Among 10 crystals of space group Cm, we search for an effective electron mass of 0.23 mₑ, with a tolerance of 0.03 mₑ. The effective electron mass is calculated for one candidate after another, with PBE in VASP.

The table below lists the band gap of each candidate. These values come from earlier calculations.

| candidate | band gap (eV) |
|---|---|
| Al3InSb2P2 | 0.8 |
| ScAl2GaB2N6 | 2.1 |
| Li4SiGeSe6 | 1.6 |
| In2SiGeO7 | 2.2 |
| Mg3Zn2CdO6 | 1.4 |
| ScZn2Al3O8 | 2.8 |
| Al3Ga2Sb3As2 | 0.3 |
| Al3GaIn2As6 | 0.5 |
| Al5Ga3Sb8 | 0.3 |
| Mg2ZnCd2Hg3Te8 | 0.4 |

The choice was guided by earlier results for crystals of space group Cm. In that group, those with a larger band gap mostly have a larger effective electron mass.

Our first candidate is Al5Ga3Sb8, with a calculated effective electron mass of 0.03 mₑ. Since the result is too low, we look for a larger band gap. Al3InSb2P2 has 0.8 eV. Its result is 0.26 mₑ. This result is within the tolerance, so the search is over. This is the crystal we wanted.